Target: a band gap of 0.45 eV, within 0.10 eV, among 9 crystals that contain indium. Method: r2SCAN+D3(BJ)-ATM in the unnamed plane-wave code, one candidate per run. The table gives the known mean atomic mass of all candidates.

```
candidate         structure  mean atomic mass (u)
GaInBiAs                R3m                117.11
Ga3InAs4              P-43m                 77.96
In2SiGeO7                Cm                 40.21
Y2AlGa2InN6              P1                 45.26
Ga2In2BiSbAs2            Pm                106.21
InSe              rock salt                 96.90
In2Sn          antifluorite                116.12
InS                P6_3/mmc                 73.44
AlInSbAs               P3m1                 84.62
```

For crystals that contain indium, earlier results suggest that the mean atomic mass and the band gap mostly move in opposite directions. Candidates with a higher mean atomic mass are therefore expected to have a smaller band gap.

We start with Ga3InAs4. Its band gap comes out as 0.64 eV.

The value is too high, so the search turns to a higher mean atomic mass: AlInSbAs, at 84.62 u, gives 0.40 eV.

The deviation is within the tolerance. The crystal sought has therefore been found after two runs.